Which of the 11 crystals of three elements reaches a minimum direct gap of 4.24 eV, within 0.10 eV, follows from calculations with r2SCAN in VASP, run for one candidate at a time. The geometries rest on a prior relaxation with PBEsol, a different method from the one used for the values. The following table lists the mean atomic mass of each candidate, which is already known.

```
candidate         mean atomic mass (u)
Sc2Ti2O7 (C2/m)                   27.1
NaIO4 (I4_1/a)                    35.6
ZrGeO3 (Pnma)                     42.4
SrCdO2 (P4/mmm)                   58.0
Nb2Cd2O7 (Fd-3m)                  47.5
SrCaSi (Pnma)                     51.9
Ti3SnO8 (P3m1)                    32.5
Pb7Te6Se (C2/m)                  163.9
Cu7AgO4 (P2/m)                    51.4
MgZnTe2 (Cm)                      86.2
CoAsO3 (R3c)                      36.4
```

Among crystals of three elements, a higher mean atomic mass mostly goes with a smaller minimum direct gap, according to earlier results. The search uses this to choose candidates.

Ti3SnO8 comes first and gives 3.99 eV. The result falls short of the target. The search moves to a lower mean atomic mass and takes Sc2Ti2O7 (27.1 u), which gives 4.26 eV. The crystal therefore fits the target, which ends the search.